**SiC (zinc blende): finding the right strain along [001] under uniaxial stress for a target maximum zone-centre phonon frequency without LO shift**

Looking for the strain along [001] under uniaxial stress that puts the maximum zone-centre phonon frequency without LO shift of SiC (zinc blende) at 765.1 cm⁻¹ to within 0.8 cm⁻¹, using RPBE calculations in VASP. The available settings are limited to -2.4, -1.2, 0, +1.2 and +2.4 %, and the answer must be sought among these.

We started at -2.4 % and got 778.7 cm⁻¹. Since the first run already used an extreme setting and its value was too high, the search can only move one way. 0 % is next and gives 767.6 cm⁻¹. Right direction, not far enough yet. Next is +1.2 %: 763.7 cm⁻¹. So the available settings skip over the target: 0 % and +1.2 % are adjacent, their results straddle 765.1 cm⁻¹, and both are outside the tolerance. Closest is +1.2 % at 763.7 cm⁻¹. Linear interpolation between them suggests about +0.8 %.